We are looking for a crystal with an effective electron mass of 0.5 mₑ, within 0.1 mₑ, among 8 crystals that contain oxygen. The effective electron mass of each candidate is calculated with PBEsol+U in SIESTA 5.4.2, one by one. Before these calculations, the structures had been relaxed with r2SCAN.

Earlier calculations already give the band gap of each candidate, as listed below.

| candidate | structure | band gap (eV) |
|---|---|---|
| Ba3HfTi2O9 | P4/mmm | 2.10 |
| TiSiO4 | P2 | 3.84 |
| TaNbSb2O10 | Pm | 1.05 |
| Ba3Zr2HfO9 | Cmmm | 3.14 |
| BaSn2PbO6 | Amm2 | 0.87 |
| TaNbV2O10 | Pm | 0.78 |
| CaCrO4 | I4_1/amd | 2.37 |
| MgTiO3 | R3c | 3.84 |

Previous results give us a rule of thumb for crystals that contain oxygen. When their band gap is larger, their effective electron mass is mostly larger too, and this guides the choice.

We start with MgTiO3, which comes out at 1.9 mₑ. The value lies above the target. A crystal with a smaller band gap should help, so TaNbSb2O10 (1.05 eV) is next, giving 0.5 mₑ. That settles it: this crystal is the one we were after.